Finding a target density among crystals of space group P-62m that contain germanium

The task is to find, among 10 crystals of space group P-62m that contain germanium, one whose density is 8.308 g/cm³ within 0.400 g/cm³. The density comes from r2SCAN calculations in the unnamed plane-wave code, run for one candidate at a time. Here is the mean atomic mass for all candidates, which was known beforehand.

```
candidate,mean atomic mass (u)
Ti3Nb3SiGe2,66.2
W6Si2Ge,136.9
Ti3Ni3SiGe2,54.8
ScCuGe,60.4
TiNbGe,71.1
K4GeCS6,36.1
Pt2Ge,154.3
Fe6Ge2B,54.6
YAgGe,89.8
TiRuGe,73.9
```

Earlier results for crystals of space group P-62m that contain germanium show that those with a higher mean atomic mass mostly have a higher density. That guides the choice of the next candidate.

First up is Ti3Ni3SiGe2. Its density comes out at 6.779 g/cm³.

That is too low, so the next pick has a higher mean atomic mass: Ti3Nb3SiGe2, with 66.2 u. It gives 6.772 g/cm³.

Ti3Nb3SiGe2 broke the rule of thumb and moved the result away from the target, so more than the mean atomic mass is involved. The search continues. To bring the value up, the next candidate has a higher mean atomic mass: TiRuGe (73.9 u). The result is 8.216 g/cm³.

With this result inside the tolerance, the search is complete after three runs.